# Search among crystals that contain zirconium for a target bulk modulus

Among 12 crystals that contain zirconium, one with a bulk modulus of 241.47 GPa is sought. The tolerance is 9.00 GPa. Candidates are calculated one after another with optB88-vdW in SIESTA 5.4.2. For each candidate, the volume per atom is already known from previous calculations. The table collects these values.

```
candidate  structure  volume per atom (Å³)
ZrO2        P4_2/nmc                11.502
ZrHfN2        P4/mmm                11.996
ZrTiN2        P4/mmm                11.071
Ba2ZrPbO6      Fm-3m                15.747
ZrSnS4          Imma                24.094
ZrSeS           P3m1                24.441
ZrN        rock salt                12.221
ZrS2          P6_3mc                22.885
ZrHf2Se6       P-31m                25.739
ZrHfCl8           P2                26.822
ZrO2        fluorite                11.178
ZrO2        P4_2/mnm                13.055
```

The choice of candidates is guided by earlier results. For crystals that contain zirconium, those with a larger volume per atom mostly have a lower bulk modulus.

1. Candidate 1 is ZrO2 (P4_2/nmc), with a bulk modulus of 173.62 GPa.
2. The value is below the target. The next candidate should have a smaller volume per atom. ZrTiN2 has 11.071 Å³, and it gives 256.25 GPa.
3. This is above the target. The next crystal is ZrO2 (fluorite), whose volume per atom of 11.178 Å³ is larger. It gives 244.70 GPa.

The target of 241.47 GPa is reached within the tolerance. This crystal is the answer, found after three runs.